This section finds the pressure giving Re2Mo2Se7S (P3m1) a volume per atom of 19.99 Å³, within 0.09 Å³, using r2SCAN+D3(BJ) calculations in VASP 6.6.1. Calculations are available only at 0, 2, 4 and 6 GPa.

At 6 GPa, the first calculation yields 18.15 Å³. 2 GPa is chosen next. The value so far is too low, and pressure lowers the volume per atom. The run with 2 GPa gives 19.15 Å³. The last two runs, joined by a straight line, give an estimate of -1.4 GPa. At 0 GPa, the nearest setting available, the result is 19.94 Å³. This is within the tolerance, and the search ends.

Table of runs, in the order performed:

\begin{tabular}{lr}
\hline
pressure (GPa) & volume per atom (Å³) \\
\hline
6 & 18.15 \\
2 & 19.15 \\
0 & 19.94 \\
\hline
\end{tabular}